## Band gap across films that contain oxygen: finding a crystal with a set value

Suppose a band gap of 1.93 eV is required, within 0.20 eV. Which of 13 films that contain oxygen provides it? We calculate candidates one at a time, using VASP with r2SCAN. From earlier calculations we already have the mean nearest-neighbour distance for every candidate:

| candidate | crystal structure | film | mean nearest-neighbour distance (Å) |
|---|---|---|---|
| SnO2(100) | rutile | 9.7 Å | 2.0328 |
| TiGeO4(010) | Cmmm | 6.4 Å | 1.8444 |
| Ag2O(111) | Pn-3m | 5.6 Å | 2.0627 |
| HfGeO4(10-10) | P6_3mc | 5.2 Å | 1.7667 |
| NaReO4(001) | I4_1/a | 11.5 Å | 1.8652 |
| IrRuO4(100) | P-42_1m | 8.9 Å | 1.9295 |
| CaSO4(100) | Cmcm | 10.5 Å | 1.6204 |
| LiTaO2(11-20) | P6_3/mmc | 7.2 Å | 1.9785 |
| Sc2CO(10-10) | R-3m | 4.6 Å | 2.0721 |
| YVO4(001) | I4_1/a | 5.6 Å | 1.8048 |
| NbVO5(010) | Cm | 9.3 Å | 1.7424 |
| LaTi2TaO8(100) | I-4m2 | 10.6 Å | 1.8701 |
| Ag2SO4(010) | Fddd | 5.7 Å | 1.7288 |

Earlier results for films that contain oxygen show that those with a larger mean nearest-neighbour distance mostly have a smaller band gap. This guides the choice of the next candidate.

The first candidate is HfGeO4(10-10), whose band gap comes out as 1.58 eV.

Too low, then. Next is Ag2SO4(010), whose mean nearest-neighbour distance of 1.7288 Å is smaller, and it yields 1.89 eV.

This is the crystal we were looking for, so the search ends.